The question is which of 10 crystals of space group P2/m that contain nickel has a Debye temperature within 8 K of 353 K. Calculations with EAM in LAMMPS are made for one candidate after another. For each candidate, the volume per atom is available from earlier calculations. The table that follows gives these values.

| candidate | volume per atom (Å³) |
|---|---|
| Ni2PdPt | 12.83 |
| CoNi2Pt | 11.62 |
| Co3Ni2Cu3 | 11.31 |
| Fe7Co5Ni2 | 11.42 |
| Fe5Co2Ni3 | 11.36 |
| NiCu2Au | 13.02 |
| FeNiPdPt | 12.84 |
| CoNiPt | 12.03 |
| NiCu2Ag | 13.34 |
| FeCo3Ni4 | 11.06 |

Within crystals of space group P2/m that contain nickel, earlier results show a trend. Those whose volume per atom is larger mostly have a Debye temperature that is lower. This trend guides which candidate is taken next.

The first candidate is CoNiPt. Its Debye temperature comes out as 283 K. Since the result is too low, Fe5Co2Ni3 is chosen next for its smaller volume per atom of 11.36 Å³. It yields 355 K. The result meets the target of 353 K within the tolerance. This crystal is the one sought, and the search ends after two runs.